# Which biaxial strain in the (10-10) plane brings the mean nearest-neighbour distance of Al2GaIn3N6 (P3m1) to a set value?

Which biaxial strain in the (10-10) plane gives Al2GaIn3N6 (P3m1) a mean nearest-neighbour distance of 2.0162 Å, to within 0.0006 Å? Runs with PET-OMat-S in UPET settle the question. For this task, you pick your runs from 0, +0.5, +1 and +1.5 % and from nothing else.

At 0 %, the first calculation yields 2.0076 Å. So far the result is too low. We know that stretching a crystal usually moves its atoms apart. This tells us which side to search, and the next run uses +0.5 %, which gives 2.0118 Å. From a linear estimate, the target lies at about +1.02 %. You run the nearest setting, +1 %, which gives 2.0161 Å. The value is within the tolerance, and the search ends after three runs.

All runs from the steps above appear in the next table, in the order in which they were made.

<table>
<tr><th>strain (%)</th><th>mean nearest-neighbour distance (Å)</th></tr>
<tr><td>0</td><td>2.0076</td></tr>
<tr><td>0.5</td><td>2.0118</td></tr>
<tr><td>1</td><td>2.0161</td></tr>
</table>